The goal is a crystal with a density of 5.7 g/cm³, within 0.2 g/cm³, from a pool of 11 crystals with the half-Heusler structure that contain phosphorus. Calculations with PBEsol, run in Quantum ESPRESSO, check the candidates one by one. We already have the mean atomic mass of each crystal, as listed here.

| candidate | mean atomic mass (u) |
|---|---|
| ScPdP | 60.8 |
| TaRuP | 104.3 |
| VNiP | 46.9 |
| NbRuP | 75.0 |
| ScNiP | 44.9 |
| NaSrP | 47.2 |
| LiZnP | 34.4 |
| ZrCoP | 60.4 |
| LiHgP | 79.5 |
| LiMgP | 20.7 |
| LiCdP | 50.1 |

Earlier results for crystals with the half-Heusler structure that contain phosphorus show that those with a higher mean atomic mass mostly have a higher density. This guides the choice of the next candidate. First up is LiCdP, which gives 4.5 g/cm³. The result lies below the target. We move to a crystal with a higher mean atomic mass, ScPdP (60.8 u), and get 5.8 g/cm³. The value lies within the tolerance, which makes this crystal the answer to the search.